Problem: find the biaxial strain in the (001) plane for which the mean nearest-neighbour distance of MgHgS2 (P-4m2) is 2.490 Å, within 0.001 Å. Method: calculations with PBE+D3, carried out in SIESTA. Keep in mind that the crystal can be computed at -2, -1, 0, +1 and +2 % only.

At -2 %, the first calculation gives 2.474 Å. The value so far is too low. Since stretching a crystal usually moves its atoms apart, the next setting to try is -1 %, which gives 2.478 Å. The linear estimate from the last two runs is about +2.0 %. The closest setting we can use is +2 %, and there the result is 2.490 Å. Since this value lies within the tolerance, no further run is needed.

Every calculation mentioned above appears in the table below, listed in the order it was run.

| strain (%) | mean nearest-neighbour distance (Å) |
|---|---|
| -2 | 2.474 |
| -1 | 2.478 |
| 2 | 2.490 |